### Crystals of space group R3m: search for a crystal with the required maximum zone-centre phonon frequency without LO shift

Which of 8 crystals of space group R3m has a maximum zone-centre phonon frequency without LO shift of 545.7 cm⁻¹, within 20.0 cm⁻¹? Candidates were calculated one at a time using PET-OMat-S in UPET 0.3.1. The table below gives the known mean atomic mass for every candidate.

```
candidate,mean atomic mass (u)
Zn8TeSe7,75.21
CrAgTe2,103.77
TiWSiC,67.95
ZrTiVC2,42.81
Al4GaSb2As3,64.59
Ga3In4AsN6,59.10
Mg2Zn2CdS5,45.21
Y2ZnP2Br2,66.42
```

Among crystals of space group R3m, earlier data showed mean atomic mass and maximum zone-centre phonon frequency without LO shift mostly moving in opposite directions: a higher mean atomic mass usually meant a lower maximum zone-centre phonon frequency without LO shift. Candidates were picked accordingly.

1. The first candidate was CrAgTe2, with a maximum zone-centre phonon frequency without LO shift of 215.0 cm⁻¹.
2. Too low. The next candidate, TiWSiC, had a lower mean atomic mass (67.95 u) and gave 673.2 cm⁻¹.
3. A linear estimate from the last two results placed the target near a mean atomic mass of 77.92 u. The closest remaining candidate, Zn8TeSe7 at 75.21 u, returned 227.5 cm⁻¹.

The search ended without a match. Based on the results so far and the rule that guided the search, the wanted crystal was expected to have a mean atomic mass between 67.95 u and 75.21 u, but none of the untried candidates fell in that range. The closest result was that of TiWSiC, at 673.2 cm⁻¹.